### Finding the biaxial strain in the (001) plane at which W2MoSi6 (C222) reaches a given volume per atom

We wish to determine the biaxial strain in the (001) plane for which W2MoSi6 (C222) has a volume per atom of 13.533 Å³, allowing a tolerance of 0.020 Å³. Each trial is a calculation with MACE-MPA-0, carried out in MACE. Runs may be carried out at -0.75, 0, +0.75 and +1.5 %, and at no other settings.

At 0 %, the initial run gives 13.411 Å³. As the value found so far is too low and stretching a crystal usually gives it more volume, the search continues with +0.75 %. The result at this setting is 13.535 Å³.

This value is close enough to 13.533 Å³, and the search is complete after two runs. Interpolated between the runs, the setting for exactly 13.533 Å³ is about +0.738 %.